**The share of Ta replaced by Ti required for a chosen mean nearest-neighbour distance in TaC (rock salt)**

We wish to determine the share of Ta replaced by Ti for which TaC (rock salt) has a mean nearest-neighbour distance of 2.2190 Å, allowing a tolerance of 0.0040 Å. Each trial is a calculation with PET-OMAD-S, carried out in UPET. The search is restricted to the settings at which runs can be performed, namely 0, 25, 50, 75 and 100 %.

The first run, at 75 %, gives 2.1660 Å. The value falls short of the target, but one run does not tell us which way to proceed. We therefore try 25 %, which gives 2.2033 Å. A straight line through the last two runs reaches the target at about 4 %. The nearest available setting is 0 %, which gives 2.2200 Å. The result therefore meets the target within the tolerance. In total, three runs were needed.